This section shows how the biaxial strain in the (001) plane needed for a band gap of 5.707 eV in CaMgSi2O6 (C2/c) can be found by calculation. We accept a deviation of 0.020 eV and use r2SCAN in VASP. The available settings are limited to -2, -1, 0, +1 and +2 %, and the answer must be sought among these.

Our starting point is 0 %, which gives 5.933 eV.

Because the value is too high and one run gives no sense of direction, we make a second run, at +2 %. This gives 5.719 eV.

The result meets the target of 5.707 eV within the tolerance, and no further runs are needed.